**Target density for TaNbN (Cm): a scan over biaxial strain in the (001) plane**

This search looks for the biaxial strain in the (001) plane that brings the density of TaNbN (Cm) to 11.90 g/cm³. A deviation of up to 0.02 g/cm³ is accepted. All runs use r2SCAN in VASP 6.6.1. The set of possible settings was limited to -1.5, -0.75, 0, +0.75 and +1.5 %.

At +0.75 %, the calculation yields 11.79 g/cm³.

The result so far is too low. It is known that stretching a crystal usually lowers its density. The next run therefore uses 0 %. It gives 11.90 g/cm³.

The run at 0 % gives 11.90 g/cm³, which is close enough to 11.90 g/cm³. This concludes the search.